At what biaxial strain in the (001) plane does the mean nearest-neighbour distance of GeSn (Fmmm) come to 2.7632 Å (within 0.0020 Å)? To find out, we ran MACE-MPA-0 calculations in MACE. Runs can only be done at the following settings: 0, +1.5, +3 and +4.5 %.

The first result, at 0 %, is 2.7346 Å.

So far the result is too low. The physics helps here: stretching a crystal usually moves its atoms apart. Following that, we go to +1.5 %, which gives 2.7495 Å.

From a straight line through the last two points, the target should be at roughly +2.9 %. At +3 %, the nearest setting, we get 2.7640 Å.

With that, the result is inside the tolerance and no further runs are needed.